This search covers 10 crystals that contain zinc. We seek a band gap of 4.544 eV within 0.100 eV. Each candidate is calculated in turn with r2SCAN in Quantum ESPRESSO. Structural relaxation was done separately, with PBEsol. The known mean atomic masses of the candidates are as follows.

```
candidate     structure  mean atomic mass (u)
ZnCuO2           P4/mmm                  40.2
ZnSiP2             P3m1                  38.9
Zn3CuO4           Pm-3m                  40.5
ZrZn2       cubic Laves                  74.0
CaZnO2           P4/mmm                  34.4
LiZnP      half-Heusler                  34.4
LaZn          CsCl type                 102.1
MgZn2CdO4          Amm2                  41.4
ZnF2             rutile                  34.5
Mg3ZnO4          P4/mmm                  25.3
```

Among crystals that contain zinc, those with a higher mean atomic mass mostly have a smaller band gap, according to earlier results. The search uses this trend.

1. First, LaZn: the band gap is 0.000 eV.
2. Below the target, the search moves to a lower mean atomic mass and takes ZnF2 (34.5 u). This gives 4.556 eV.

This crystal matches the target of 4.544 eV. No further candidates are needed.